The task is to find which of 12 crystals of two elements reaches a refractive index of 2.4 ±0.1. Candidates are run one by one with r2SCAN in the unnamed code.

Earlier calculations give the band gap of each candidate:

```
candidate     structure  band gap (eV)
GaSe               Pnnm           1.51
CaC2               C2/m           2.61
AgBr        zinc blende           1.53
ZnS         zinc blende           2.70
Li2S       antifluorite           3.87
HfO2             Pca2_1           4.95
AlAs        zinc blende           1.81
CdF2           P4_2/mnm           3.57
NaC                Immm           3.79
CO2              P2_1/c           7.08
LiC                Immm           3.76
AcI3             P6_3/m           3.32
```

The choice uses a trend from earlier results for crystals of two elements: where the band gap is larger, the refractive index is mostly lower. First candidate AlAs, result 2.9. Above the target. A larger band gap is tried with LiC (3.76 eV), which gives 1.8. By a linear estimate the target needs a band gap of about 2.70 eV. I ran ZnS (2.70 eV), the nearest remaining, and got 2.3. That is the one, so no further candidates need to be checked.